In this example, the question is at which biaxial strain in the (0001) plane the transverse speed of sound of SiSn (P-6m2) reaches 2.767 km/s, within 0.006 km/s. To answer it, we run calculations with PBEsol in Quantum ESPRESSO 7.5. You cannot pick any value you like here. Runs are possible at -2.4, -1.6, -0.8 and 0 %, and at no other settings.

The first calculation, at 0 %, gives 2.864 km/s. Because we started at an extreme setting and the result was too high, there is only one direction left to go. Next comes −1.6 %, which gives 2.770 km/s. We are now within the tolerance, which ends the search after two runs.